For SnPbO2 (single layer), which share of Pb replaced by Sr gives a band gap of 2.344 eV within 0.100 eV? Calculations with PBE in VASP decide. Only the settings 0, 33.3, 66.7 and 100 % are available for calculation.

The first run is at 33.3 % and gives 1.780 eV.
Below the target, with no direction known from a single run. Run 2, at 66.7 %: 1.024 eV.
The last two runs, joined by a straight line, put the target near 8 %. Run at 0 %, the closest available: 2.402 eV.
That meets the target of 2.344 eV within the tolerance, so no further run is needed.